**Search among crystals that contain germanium for a crystal with a given bulk modulus**

This search looked for a crystal among 12 crystals that contain germanium whose bulk modulus was 177.86 GPa to within 6.00 GPa. Each candidate was calculated separately with MACE-MPA-0 in MACE 0.3.16. For each candidate, volume per atom was available from earlier calculations and is shown here.

```
candidate,structure,volume per atom (Å³)
ZrPtGe,half-Heusler,19.816
W2Si3Ge,Amm2,13.915
La2Mn3Ir3Ge4,P2/m,17.708
Si5Ge2Sn,Pm,22.725
YMgGe,Cmcm,22.515
NbReSi2Ge2,Cm,14.492
Ta3CoPd2Ge3,Amm2,15.305
BaGeSO2,P4/mmm,16.907
TaNi6SiGe,P-6,11.994
TiNiGe,half-Heusler,15.152
Zn4Si3GeO12,R3,9.038
SiGeSn2,Pmm2,28.024
```

Earlier results for crystals that contain germanium showed that those with a larger volume per atom mostly had a lower bulk modulus. This guided the choice of candidates.

1. The first calculation, for Si5Ge2Sn, gave 75.17 GPa.
2. The result was below the target, so the next candidate had a smaller volume per atom. This was NbReSi2Ge2 (14.492 Å³), which gave 174.41 GPa.

Its result lay close enough to the target of 177.86 GPa, so this was the crystal that was looked for.